# Search over biaxial strain in the (010) plane for the wanted volume per atom of W3MoS8 (Imm2)

The question for W3MoS8 (Imm2) is at which biaxial strain in the (010) plane its volume per atom reaches 17.81 Å³, within 0.03 Å³. We are answering it with PBE+D3(BJ) calculations in VASP. We can carry out the calculations at 0, +0.75, +1.5 and +2.25 %, and at no other settings.

The first run, at +2.25 %, gives 18.04 Å³. So far the result is too high. Since stretching a crystal usually gives it more volume, we moved to +0.75 % next, and that gave 17.60 Å³.

A straight line through the last two runs reaches the target at about +1.47 %. The nearest setting we can use is +1.5 %, which gives 17.82 Å³. That result falls inside the tolerance, which completes the search.